The aim was a density of states near the Fermi level of 0.482 states/eV per atom for RuO2 (rutile), to within 0.008 states/eV per atom, by adjusting the share of Ru replaced by Ir. The calculations used PBEsol in the unnamed code. Calculations can only be run at the following settings: 0, 25, 50, 75 and 100 %.

At 25 %, the calculation gives 0.549 states/eV per atom. That is too high, and a single run does not show which way to go, so the next run was at 50 %. It gave 0.485 states/eV per atom. This lies within the tolerance, so the search ends here.